Which of 10 crystals of space group P3m1 that contain sulfur has a minimum direct gap of 0.562 eV, within 0.080 eV? We calculate the minimum direct gap for one candidate at a time with HSE06 in VASP. PBE was used for the relaxation that preceded these calculations.

As a guide, here is the known mean atomic mass of every candidate.

| candidate | mean atomic mass (u) |
|---|---|
| Mg2ZnCd3Se5S | 73 |
| Cd2SeS | 84 |
| Pb2SeS | 131 |
| CdHgSeS | 106 |
| MgCdS2 | 50 |
| Zn2SeS | 60 |
| CsLiSO | 47 |
| CdHg3Se2S2 | 117 |
| Cd3HgSe2S2 | 95 |
| CdHgS2 | 94 |

A guide for crystals of space group P3m1 that contain sulfur: when the mean atomic mass is higher, the minimum direct gap is mostly smaller. Earlier results show this.

Starting with CdHg3Se2S2, we obtain 0.237 eV.

The value is too low. Next comes Cd3HgSe2S2, whose mean atomic mass is lower, at 95 u. It gives 0.938 eV.

With a straight line through the last two results, we expect the target near a mean atomic mass of 107 u. We take CdHgSeS (106 u) and get 0.731 eV.

No crystal was found. Judging by the results and the search rule, the wanted mean atomic mass lies between 106 u and 117 u. Every untried candidate falls outside this window. The nearest value came from CdHgSeS, with 0.731 eV.